This search looks among 12 crystals that contain carbon for one with a band gap of 5.7 eV, within 0.2 eV. Candidates are calculated one by one with GLLB-SC in GPAW. Relaxation of the structures was done earlier, with PBEsol.

The table below gives the mean atomic mass of each candidate, which is already known.

```
candidate  structure  mean atomic mass (u)
Na2PdC2        P-3m1                 35.28
Si4GeC5          I-4                 24.50
GeSiC2            Cm                 31.18
Si5CN8           I-4                 18.89
Si3SnC4         Amm2                 31.38
ZnCdC2O6         R-3                 29.78
Si3GeC2       C222_1                 30.15
CO2             Ima2                 14.67
CaCdC2O6         R-3                 27.25
Si5PbC6         P3m1                 34.97
Sn2CN4          Aea2                 43.64
GeC             R-3m                 42.32
```

Earlier results for crystals that contain carbon show a trend. Those with a higher mean atomic mass mostly have a smaller band gap. We use this to guide the choice.

The first candidate is GeSiC2. Its band gap comes out at 3.9 eV. This is under the target. Next is CaCdC2O6, with a lower mean atomic mass of 27.25 u. The result is 6.4 eV. A linear estimate from the last two results gives a mean atomic mass of about 28.35 u. The closest remaining candidate is ZnCdC2O6, at 29.78 u. It gives 5.8 eV. This is the crystal we were looking for. No more candidates are needed.